**On the biaxial strain in the (001) plane at which W2MoSi6 (C222) attains a set density**

At which biaxial strain in the (001) plane does the density of W2MoSi6 (C222) come to 8.99 g/cm³, within 0.02 g/cm³? Calculations with PBEsol, run in GPAW 26.7.0, are used to answer this. No settings other than -2, -1, 0, +1 and +2 % are available for runs.

The search begins at +1 %, which gives 8.63 g/cm³. So far the result is too low. It is known that stretching a crystal usually lowers its density. The next setting was therefore -1 %, which gave 8.87 g/cm³. The last two runs, joined by a straight line, point to about -2.0 %. At -2 %, the nearest available, 8.99 g/cm³ is obtained. The target of 8.99 g/cm³ is met within the tolerance. The search is complete after three runs.

The runs are collected in the following table, in the order in which they were carried out.

```
strain (%)	density (g/cm³)
1	8.63
-1	8.87
-2	8.99
```